Out of 13 crystals of space group R3m, I looked for one with a minimum optical phonon frequency of 26 cm⁻¹, within 4 cm⁻¹. Each candidate was calculated in turn using PET-OMat-S in UPET 0.3.1. Earlier calculations give the bulk modulus for every candidate, as shown in the following table.

```
candidate   bulk modulus (GPa)
Ga3In4N7                 132.6
CoNiMoSi3                169.9
CrCuAsI                   50.9
Zn4CdSe3S2                56.8
Cu4Ag3Pt                 126.3
MgZn3CdTe5                38.7
AlGa4P3N2                 96.0
Ga4InSb3P2                50.6
YSc3GaN5                 183.0
HfNbSiC                  166.7
Ga7P5N2                   84.8
CoCu4AgSn2               111.0
Ga3B2P5                   98.8
```

For crystals of space group R3m, earlier results suggest that a higher bulk modulus usually goes with a higher minimum optical phonon frequency. This trend helped to decide which candidate to try next. The calculation for CrCuAsI, the first candidate, gives 44 cm⁻¹. As this is too high, a crystal with a lower bulk modulus was needed, and MgZn3CdTe5, at 38.7 GPa, gives 24 cm⁻¹. The result is within the tolerance of the target, which means this is the crystal being looked for. The search took two runs.